Finding the biaxial strain in the (0001) plane at which AlGa3As3P (R3m) reaches a target minimum direct gap

Target: a minimum direct gap of 0.787 eV ± 0.020 eV for AlGa3As3P (R3m). Runs with PBEsol in VASP vary the biaxial strain in the (0001) plane until the target is met. Runs are possible only at -1, 0, +1 and +2 %.

Starting at 0 %, the calculation returns 0.921 eV.

That is too high. One run does not show which way to go, so a second run follows at +1 %. It gives 0.794 eV.

The value falls within the tolerance. No further run is needed.